Calculations with LDA in VASP were used to determine at which pressure the mean nearest-neighbour distance of AlB5N6 (Cm) came to 1.557 Å, within 0.001 Å. Runs could be performed only at 0, 4, 8 and 16 GPa.

The search began at 4 GPa, which gave 1.562 Å. The value so far was too high. Since pressure usually brings the atoms closer together, the next run used 8 GPa, which gave 1.557 Å. This was within the tolerance, and the search ended there.